For Mn3GaFe3Ge (P4mm), the question was which biaxial strain in the (001) plane would bring the density of states near the Fermi level to 0.735 states/eV per atom, within 0.005 states/eV per atom. Runs with PBEsol in FLEUR were made to settle it. All crystal structures had been relaxed beforehand with PBE. The available settings were 0, +0.75, +1.5 and +2.25 %, and no calculations were made between or beyond them.

The first run, at 0 %, gave 0.716 states/eV per atom. With the first run at the end of the available range and its result too low, every remaining candidate lay on one side. We took +1.5 % next and obtained 0.761 states/eV per atom.

Drawing a straight line through the last two results, we estimated the target at about +0.63 %. We ran at +0.75 %, the nearest available setting, and obtained 0.733 states/eV per atom. With the result inside the tolerance around the target of 0.735 states/eV per atom, the search finished after three runs.